A screen of crystals that contain oxygen for a target maximum zone-centre phonon frequency without LO shift

This entry searches 13 crystals that contain oxygen for a maximum zone-centre phonon frequency without LO shift of 1067 cm⁻¹. A deviation of 10 cm⁻¹ is accepted. Each candidate is calculated in turn with PBEsol in VASP 6.6.1. The mean nearest-neighbour distance of every candidate is known from earlier calculations. It is listed below.

```
candidate   structure  mean nearest-neighbour distance (Å)
YGaIn2O6        P-6m2                               2.0795
PtSO           P4/nmm                               2.2673
HfTiSn2O6      P4/mmm                               2.1259
GaInCu2O4        R-3m                               1.8993
Cs2Sn2O3         R-3m                               2.3823
LaYScAlO6          R3                               2.0198
Sr3ZrTi2O9     P4/mmm                               2.1215
Li2SeO4          Cmcm                               1.7605
SiGe3O8          C2/m                               1.8273
WMoO6            Cmm2                               1.7823
ZrSi2O6            C2                               1.6622
BaTiSO2          Pmm2                               2.1692
ScAl2InO6          R3                               1.9246
```

For crystals that contain oxygen, the mean nearest-neighbour distance and the maximum zone-centre phonon frequency without LO shift tend to move in opposite directions. A larger mean nearest-neighbour distance usually means a lower maximum zone-centre phonon frequency without LO shift. The search uses this pattern.

For HfTiSn2O6, the first candidate, the maximum zone-centre phonon frequency without LO shift is 768 cm⁻¹. The value is too low. The search moves to a smaller mean nearest-neighbour distance. For Li2SeO4, with 1.7605 Å, the result is 878 cm⁻¹. A result that is too low calls for a smaller mean nearest-neighbour distance. The candidate ZrSi2O6 has 1.6622 Å. It yields 1065 cm⁻¹. This result meets the target of 1067 cm⁻¹. The search ends with this crystal.